I go through 17 crystals that contain titanium one by one, calculating the density of states near the Fermi level with PBE in GPAW, until one is within 0.030 states/eV per atom of 1.020 states/eV per atom. I collect the mean nearest-neighbour distance of each candidate from earlier calculations in the table below.

| candidate | structure | mean nearest-neighbour distance (Å) |
|---|---|---|
| TiTaCu2 | P-6m2 | 2.77 |
| TiV2C3 | P-3m1 | 2.10 |
| TiAl2Co | P3m1 | 2.57 |
| TiTa | WC type | 2.93 |
| Ti2TaNbN4 | P2/m | 2.15 |
| Ti2GaSi | Pmc2_1 | 2.54 |
| TiCd | P4/nmm | 2.87 |
| Ti2SiGe3 | C2 | 2.62 |
| TiCr2Ga6 | C222 | 2.64 |
| TiVP2 | Imm2 | 2.43 |
| TiTaW2 | Cmm2 | 2.74 |
| TiNbSiC | P4/mmm | 2.37 |
| TiAs | rock salt | 2.59 |
| Ti2P4Te | P-6m2 | 2.41 |
| Ti2SiC | Pmn2_1 | 2.19 |
| TiCu2W | Pmm2 | 2.67 |
| Ti2AlAs | Imm2 | 2.61 |

For crystals that contain titanium, earlier results suggest that the density of states near the Fermi level is mostly higher where the mean nearest-neighbour distance is larger. I pick candidates on that basis. Run 1 is TiVP2, giving 0.915 states/eV per atom. Too low, so next a crystal with a larger mean nearest-neighbour distance: TiAl2Co, at 2.57 Å. It gives 0.759 states/eV per atom. TiAl2Co does not follow the guide: its result is further off. So mean nearest-neighbour distance is not the only thing that matters, and I continue. Since the value is too low, I pick TiTaCu2, whose mean nearest-neighbour distance is larger at 2.77 Å. Result: 1.040 states/eV per atom. This is the crystal sought. Search finished after three runs.